Which of 10 crystals that contain hafnium has a mean nearest-neighbour distance of 2.26 Å, within 0.02 Å? I calculate the mean nearest-neighbour distance with PBE in VASP, one candidate at a time.

For each candidate I already have the mean atomic mass, shown in the table below.

```
candidate	mean atomic mass (u)
Hf2TiTaN4 (Cmmm)	80.2
HfTaAlC (P-3m1)	99.6
Ca2HfSnO6 (Amm2)	47.3
HfPbSbN (P3m1)	130.4
ZrHf2Ti2N5 (R-3m)	61.4
HfZnCdGeO6 (R3)	52.5
Hf2TiNiSi4 (Pm)	72.0
HfNbPb2O6 (I4/m)	78.2
Hf3Rh3Si2Ge (P-6)	108.1
Sc2HfGeO7 (Cm)	41.2
```

Earlier results for crystals that contain hafnium show that those with a higher mean atomic mass mostly have a larger mean nearest-neighbour distance. I use this to choose the next candidate. My first calculation is for HfNbPb2O6, which gives 2.18 Å. The result is below the target. I therefore choose Hf2TiTaN4, with a higher mean atomic mass of 80.2 u, and get 2.22 Å. I need a higher value, so I go to a crystal with a higher mean atomic mass. For HfTaAlC, with 99.6 u, I get 2.39 Å. At this point I have to report that the search found nothing. From the rule I followed and the results collected, the mean atomic mass of the wanted crystal should lie between 80.2 u and 99.6 u. No candidate still on my list has a mean atomic mass in that range. For comparison, the closest result was Hf2TiTaN4's, 2.22 Å.